Calculations with PBEsol in the unnamed plane-wave code were run to find the pressure that brought the density of Zr3VO8 (Pm-3m) to 6.16 g/cm³ within 0.01 g/cm³. The calculations could be set up at 0, 2, 4 and 8 GPa and at no other settings.

The search started at 0 GPa, which gave 6.07 g/cm³. The last result was too low. The next setting, 4 GPa, was chosen on the side indicated by the fact that pressure raises the density. It gave 6.16 g/cm³. This satisfied the target value, 6.16 g/cm³, within the tolerance. The search was stopped after two runs.